The task is to find the share of Se replaced by S that brings the lattice parameter a of PdSe2 (Pa-3) to 5.9155 Å within 0.0200 Å. I use SevenNet-0 in SevenNet for each run. The settings available to me are 0, 37.5, 50, 87.5 and 100 %, and nothing in between.

At 50 % I obtain 6.0819 Å. Since the result is too high and a single run shows no direction, I add a run at 87.5 %. It yields 5.9565 Å. A linear estimate from the last two runs puts the target at about 100 %. I use the nearest setting, 100 %, and obtain 5.9161 Å. I am now within the tolerance of the target and stop after three runs.